Share of Al replaced by In as a handle on the Young's modulus of AlSiCN (P3m1)

Here's a search for the share of Al replaced by In at which AlSiCN (P3m1) has a Young's modulus of 208.00 GPa (tolerance 6.00 GPa). All runs are MACE-MPA-0+D3(BJ), done in MACE 0.3.16. Runs are limited to 0, 33.3, 66.7 and 100 %, and no other settings are available.

Starting at 66.7 %, the result is 245.55 GPa.

That's too high, and from one run there's no telling which way to go, so the second run is at 0 %. It gives 331.30 GPa.

A straight-line fit to the last two runs points to about 96 %. The nearest setting is 100 %, with a result of 206.68 GPa.

This one is inside the tolerance, which ends the search.